The aim is to find the pressure at which Mg3ZnO4 (P4/mmm) has a static permittivity of 10.62, to within 0.20. Each run uses PBEsol in VASP. The accessible settings are limited to 0, 5, 10 and 20 GPa.

The search begins at 0 GPa, which gives 12.66.

A value too high at the extreme setting leaves settings on one side only. Of these, 10 GPa comes next. Its result is 10.58.

This is within the tolerance, and the search ends.

An interpolation between the runs places the exact value of 10.62 near 9.81 GPa.